Among 14 crystals that contain antimony, a formation energy of −1.6083 eV/atom, within 0.0600 eV/atom, is sought. Each candidate is calculated in turn with PBEsol+D3 in SIESTA. Values of the volume per atom, taken from earlier calculations, are listed for all candidates.

```
candidate,structure,volume per atom (Å³)
Al6SbAs3P2,Cm,23.0
CsKAgSbCl6,F-43m,28.3
GaInSb2,Ima2,31.5
Sb4Te5S,Pm,30.0
BiSbTe3,R3m,32.2
Ga4SbAsP2,R3m,22.8
InSbTeSe2,R3m,26.5
Sb4Te3Se3,C2/m,29.0
Ga6Sb2As3P,Pmm2,24.1
InSbSe3,R3m,25.1
AlIn6Sb7,R3m,33.7
KSbO3,R-3,15.6
Ga5Sb4P,Imm2,26.7
Sb4Se3S3,Cm,24.6
```

Among crystals that contain antimony, those with a larger volume per atom have mostly had a higher formation energy in earlier results, and the search uses this. The search starts with Sb4Se3S3, which gives −0.3351 eV/atom. This is too high, so the next candidate has a smaller volume per atom: KSbO3, with 15.6 Å³. It gives −1.6514 eV/atom. That is close enough to the target, and this crystal is the one looked for.